The question is which of 9 crystals of space group F-43m has a band gap of 1.586 eV, within 0.100 eV. The band gap is calculated with PBEsol+D3(BJ) in GPAW, one candidate at a time. The crystal structures had been relaxed with r2SCAN before these calculations.

For all candidates, the mean atomic mass is known beforehand:

| candidate | mean atomic mass (u) |
|---|---|
| Li2AuGe | 71 |
| SnSiO4 | 35 |
| Mg4SiSnO8 | 27 |
| MgZnGa4O8 | 35 |
| Li2AuSn | 82 |
| MgZnIn4O8 | 48 |
| Zn2AuGe | 100 |
| Ag2AuGe | 121 |
| Zn4SiSnO8 | 38 |

Among crystals of space group F-43m, a higher mean atomic mass mostly goes with a smaller band gap, at least in earlier results. That is a useful guide here.

The first candidate is Ag2AuGe, and its band gap comes out as 0.000 eV. To bring the value up, Li2AuSn is next, as its mean atomic mass is lower (82 u). The result is 0.000 eV. Too low. Moving to a lower mean atomic mass, the next candidate is MgZnIn4O8 at 48 u, giving 1.557 eV. With 1.557 eV, MgZnIn4O8 is within range of 1.586 eV. In total it took three runs.